This entry seeks the biaxial strain in the (001) plane at which Al2CoAg (P4/mmm) has a Fermi velocity of 8.25 ×10⁵ m/s. A deviation of 0.07 ×10⁵ m/s is accepted. The runs use r2SCAN in VASP. The structures used here come from an earlier relaxation with PBEsol. Only the settings -3.6, -2.4, -1.2 and 0 % are available for runs.

A first calculation at 0 % yields 8.94 ×10⁵ m/s.

The opening run used the extreme setting at one end. Its value lay above the target. The remaining candidates all lie on one side of it. Of these, -1.2 % comes next. It yields 8.72 ×10⁵ m/s.

By a linear estimate, the target lies near -3.8 %. The next run uses -3.6 %, which is nearest. It gives 7.48 ×10⁵ m/s.

The last two runs define a straight line. It meets the target at about -2.1 %. At -2.4 %, the nearest setting, the value is 8.22 ×10⁵ m/s.

The tolerance is met. The search is complete after four runs.